Task: among 12 crystals that contain lanthanum, find one with a mean nearest-neighbour distance of 2.7084 Å to within 0.0400 Å. Candidates are calculated one after another with MACE-MPA-0 in MACE.

Known mean atomic mass values for the candidates:

<table>
<tr><th>candidate</th><th>mean atomic mass (u)</th></tr>
<tr><td>La2TiCuSe6 (Fm-3m)</td><td>86.31</td></tr>
<tr><td>LaLu3Al4O12 (Im-3m)</td><td>48.19</td></tr>
<tr><td>LaP (NiAs type)</td><td>84.94</td></tr>
<tr><td>LaAlSi (I4_1md)</td><td>64.66</td></tr>
<tr><td>La4BiSbO4 (P4/nmm)</td><td>95.04</td></tr>
<tr><td>LaVPb2O6 (Pmm2)</td><td>70.02</td></tr>
<tr><td>LaScTe (P4/nmm)</td><td>103.82</td></tr>
<tr><td>La2LuTaO7 (Cmmm)</td><td>67.79</td></tr>
<tr><td>La3Pt3As4 (I-43d)</td><td>130.17</td></tr>
<tr><td>LaScO3 (Pmm2)</td><td>46.37</td></tr>
<tr><td>LaNiSnH2 (P6_3/mmc)</td><td>63.67</td></tr>
<tr><td>LaAgO3 (cubic perovskite)</td><td>58.96</td></tr>
</table>

For crystals that contain lanthanum, past results show mean atomic mass and mean nearest-neighbour distance mostly rising together: a higher mean atomic mass, a larger mean nearest-neighbour distance. That steers the search.

Run 1 is LaScTe, and the mean nearest-neighbour distance comes out as 3.1335 Å. Too high, so we chose LaP, with a lower mean atomic mass of 84.94 u. It gives 3.0514 Å. Since the value exceeds the target, the next candidate is LaAlSi, whose mean atomic mass is lower at 64.66 u. Its result is 2.7322 Å. So this crystal is the one the search was after. Done after three runs.